### Screening crystals of space group R3m for a target mean nearest-neighbour distance

The question is which of 10 crystals of space group R3m reaches a mean nearest-neighbour distance of 1.93 Å, with a tolerance of 0.02 Å. Candidates are calculated individually with r2SCAN+D3(BJ)-ATM in the unnamed plane-wave code.

The candidates and their known mean atomic mass are as follows.

```json
[
  {"candidate": "YSc2In2N5", "mean atomic mass (u)": 47.85},
  {"candidate": "Sc2AlIn2N5", "mean atomic mass (u)": 41.66},
  {"candidate": "TiSiC2", "mean atomic mass (u)": 24.99},
  {"candidate": "Ga2TeSe", "mean atomic mass (u)": 86.50},
  {"candidate": "GaInBiAs", "mean atomic mass (u)": 117.11},
  {"candidate": "ZrTi2Ta2Si5", "mean atomic mass (u)": 68.93},
  {"candidate": "Al2GaIn2P5", "mean atomic mass (u)": 50.82},
  {"candidate": "NaNbO3", "mean atomic mass (u)": 32.78},
  {"candidate": "GaSe", "mean atomic mass (u)": 74.35},
  {"candidate": "WS2", "mean atomic mass (u)": 82.65}
]
```

To steer the search, the trend from earlier results for crystals of space group R3m is used. Where the mean atomic mass is higher, the mean nearest-neighbour distance is mostly larger as well.

1. The first candidate is Ga2TeSe, with a mean nearest-neighbour distance of 2.50 Å.
2. The result is too high, so the next candidate has a lower mean atomic mass: TiSiC2, at 24.99 u. It gives 1.93 Å.

This crystal is the one that was looked for, and the search ends here.